At which pressure does the density of AlGaPN (R3m) come to 3.882 g/cm³, within 0.020 g/cm³? The search answers this with PET-OMat-S calculations in UPET 0.3.1. Calculations are available only at 0, 2.5, 5 and 10 GPa.

At 0 GPa, the first run gives 3.808 g/cm³. A result that is too low calls for a change of setting. The change is chosen because pressure raises the density. 5 GPa is taken next. It yields 3.975 g/cm³. By a straight line through the last two results, the target lies at about 2.2 GPa. Of the available settings, 2.5 GPa is nearest. It yields 3.894 g/cm³. The result matches the target of 3.882 g/cm³ within the tolerance. No further run is needed.